# Tuning K2S (antifluorite) to a wanted minimum direct gap by varying the thickness of a film with (111) faces

We want the thickness of a film with (111) faces at which K2S (antifluorite) has a minimum direct gap of 2.60 eV, give or take 0.01 eV. The runs below use r2SCAN in VASP. Only the following settings are available for the runs: 4.2, 8.5, 12.7 and 17 Å.

The first run, at 17 Å, gives 2.66 eV. Too high on the first try, and that try was already at one end of the range. So the remaining candidates all lie on one side, and the next run uses 12.7 Å, giving 2.64 eV. Right direction, not far enough yet. The run at 8.5 Å gives 2.60 eV. That meets the target within the tolerance, and the search ends here.